Target: isotopically pure lattice thermal conductivity at 300 K of CdS (wurtzite) at 5.63 W/(m K) ± 0.70 W/(m K). Variable: pressure. Method PBEsol, program VASP 6.6.1. Runs are available only at 0, 2, 4 and 6 GPa.

At 0 GPa: 14.80 W/(m K). Result of the first run is above the target. That run already sat at the limit of the range, so the search can only move one way. 4 GPa gives 7.43 W/(m K). Right direction, not far enough. Next at 6 GPa: 4.08 W/(m K). Result: no setting qualifies. Closest is 6 GPa with 4.08 W/(m K). The target of 5.63 W/(m K) lies between the values for 4 GPa and 6 GPa, two neighbouring settings, and interpolating linearly between them places it at about 5.1 GPa.

Summary of all runs above, oldest first:

```
pressure (GPa)	lattice thermal conductivity at 300 K, single isotopes (W/(m K))
0	14.80
4	7.43
6	4.08
```